**Finding the pressure that gives NaAuTe4 (P2/c) a chosen band gap**

Our question is at what pressure the band gap of NaAuTe4 (P2/c) reaches 0.49 eV, allowing a tolerance of 0.02 eV. To answer it, we run calculations with r2SCAN in GPAW 26.7.0. Only 0, 2, 4 and 8 GPa are available as settings for the runs, and any answer must be chosen from among them.

At 0 GPa, the starting point of the search, the result is 0.62 eV. Since the first run sat at the edge of the available settings and its value was too high, all remaining candidates lie on one side. Of these, 2 GPa comes next, and it gives 0.49 eV. This is close enough to 0.49 eV to count as a match, so no further runs are needed. In total we made two runs.